Searching crystals of three elements for a target transverse speed of sound

The goal is a transverse speed of sound of 3.0 km/s, within 0.1 km/s, found among 11 crystals of three elements. The transverse speed of sound of each candidate is calculated in turn with MACE-MPA-0 in MACE 0.3.16. We have the volume per atom for all candidates from earlier calculations. They are listed here.

```
candidate	volume per atom (Å³)
FePdSi2 (P2_1)	12.2
Ta6SiGe (Pm-3)	16.4
ZrSn3S8 (R-3m)	24.2
Ni5CuSe6 (R-3)	15.9
Mg6Te5Se (P31m)	33.1
AuRhBi4 (I422)	25.5
La2YO2 (I4/mmm)	28.5
ZrCoGe2 (P4/nmm)	16.2
Al2CoRh (Imm2)	12.6
MgZnSe2 (Pmc2_1)	25.5
LaInPd (P-62m)	24.6
```

The choice is guided by earlier results for crystals of three elements. There, crystals with a larger volume per atom mostly had a lower transverse speed of sound. First up is ZrSn3S8, with a transverse speed of sound of 2.4 km/s. The value falls short, so we pick ZrCoGe2, with a smaller volume per atom of 16.2 Å³. Its result is 3.2 km/s. Drawing a straight line through the last two results, the target should lie near a volume per atom of 18.2 Å³. The closest remaining candidate is Ta6SiGe (16.4 Å³), which gave 2.6 km/s. The search stops here without a match. Going by the results so far and the rule behind the search, the crystal we want should have a volume per atom between 16.2 Å³ and 16.4 Å³, but none of the untried candidates falls in that range. The closest result was for ZrCoGe2, at 3.2 km/s.